This section describes a search for the biaxial strain in the (111) plane that brings the mean nearest-neighbour distance of TiN (rock salt) to 2.113 Å, with a tolerance of 0.001 Å. All runs use GFN1-xTB in tblite 0.8.0. No setting other than 0, +0.8, +1.6 and +2.4 % can be used in a run.

The search is started at 0 %, where 2.093 Å is found.

The value obtained so far is too low. Since stretching a crystal usually moves its atoms apart, the next run is made with +1.6 %, which gives 2.106 Å.

From a linear estimate based on the last two results, the target is expected near +2.46 %. The closest setting that can be used is +2.4 %, where 2.113 Å is obtained.

This is within the tolerance around the target of 2.113 Å, and the search is ended after three runs.

The runs described in this section are collected below in the sequence in which they were made.

\begin{tabular}{lr}
\hline
strain (\%) & mean nearest-neighbour distance (Å) \\
\hline
0 & 2.093 \\
1.6 & 2.106 \\
2.4 & 2.113 \\
\hline
\end{tabular}